Using LAMMPS with MEAM, we searched for the strain along [1-100] under uniaxial stress that brought the transverse strain of AlNi (R-3m) to 0.25 %, within a tolerance of 0.05 %. Only the settings -1.6, -0.8, +0.8 and +1.6 % were available for the calculations.

At +1.6 %, the initial run resulted in -0.53 %. It is known that a crystal that is stretched in one direction usually shrinks across it. As the current value was too low, -0.8 % was tried next and yielded 0.26 %. This value fell within the tolerance, so the search was concluded after two runs.